Finding a crystal with a specified band gap among crystals of three elements

This search looks for a band gap of 0.835 eV, within 0.200 eV, among 15 crystals of three elements. Each candidate is calculated in turn with r2SCAN in the unnamed plane-wave code. All structures had been relaxed with PBE before these calculations. The table below lists the known mean atomic mass of each candidate.

```
candidate         mean atomic mass (u)
MoSnS4 (Imma)                     57.1
Cu2P2O7 (C2/m)                    27.4
Mg2SnO4 (Pbam)                    33.0
Ta3W2C5 (Immm)                    97.1
In2CoAu (Cmmm)                   121.4
LaGd3O6 (Pm)                      70.7
MgRh2O4 (spinel)                  42.0
FeCoNi (P3m1)                     57.8
FeNi6Pt (P4/mmm)                  75.4
Sc7AlN8 (C2/m)                    28.4
SnPb4S5 (I4/mmm)                 110.8
MnFeAs (P-62m)                    61.9
TiInO3 (R3c)                      42.1
InAuS3 (C2/c)                     81.6
KScF4 (I-4m2)                     26.7
```

The choice of candidates follows a trend in earlier results for crystals of three elements. There, a higher mean atomic mass mostly comes with a smaller band gap.

1. Our first candidate, TiInO3, yields 0.000 eV.
2. The result undershoots. A lower mean atomic mass should help, so we take Sc7AlN8 (28.4 u). It returns 0.497 eV.
3. Since the value is below the target, we try KScF4, with a lower mean atomic mass of 26.7 u. This gives 6.768 eV.
4. The result is too high. We therefore pick a crystal with a higher mean atomic mass: Cu2P2O7, at 27.4 u. It gives 0.790 eV.

Cu2P2O7 gives 0.790 eV. This satisfies the target of 0.835 eV.